The target is a density of 13.956 g/cm³ for FeNiPt (P3m1), within 0.030 g/cm³, and the setting to find is the biaxial strain in the (0001) plane. The runs used EAM in LAMMPS. Settings other than -2, -1, 0, +1 and +2 % cannot be run.

At -2 %, the first run gives 14.470 g/cm³. The value so far is too high. Since stretching a crystal usually lowers its density, the next run was 0 %, which gave 14.124 g/cm³. The last two runs give a linear estimate of about +1.0 %. The next run is at +1 %, the nearest setting, and gives 13.965 g/cm³. The result is within the tolerance. The search is finished after three runs.